The effective electron mass of crystals that contain oxygen: a screening study

Calculations with PBE+D3 in SIESTA 5.4.2 are made one candidate at a time to find which of 13 crystals that contain oxygen has an effective electron mass of 0.19 mₑ, within 0.01 mₑ. Structural relaxation preceded these calculations and was carried out with PBE. For each candidate, the band gap from previous calculations is given in the table below.

| candidate | band gap (eV) |
|---|---|
| AlGaO3 (R3c) | 3.565 |
| Zn2AlGaIn2O8 (R3m) | 1.476 |
| BaCaLuAsO6 (P4_2/mmc) | 2.969 |
| KLaSn2O6 (P4/mmm) | 0.928 |
| AlInCdO4 (R3m) | 0.885 |
| Zn3Al2GaIn3O12 (Cm) | 1.627 |
| MgZn2CdO4 (R3m) | 0.557 |
| Al3InO6 (R3) | 3.513 |
| MgZn5O6 (Cm) | 1.254 |
| Si3SnO8 (Imm2) | 2.861 |
| Li8SiGeO8 (Amm2) | 4.445 |
| AlInO3 (R3c) | 2.260 |
| NaLaSn2O6 (P4/mmm) | 1.102 |

As a guide, earlier data on crystals that contain oxygen show that the effective electron mass is mostly larger for those whose band gap is larger. The search starts with MgZn2CdO4, which gives 0.17 mₑ. The result is too low. The next candidate, KLaSn2O6, has a larger band gap (0.928 eV) and gives 0.17 mₑ. The value lies below the target, so NaLaSn2O6, whose band gap is larger at 1.102 eV, is calculated next. It gives 0.18 mₑ. The result agrees with the target of 0.19 mₑ within the tolerance. The search ends with this crystal.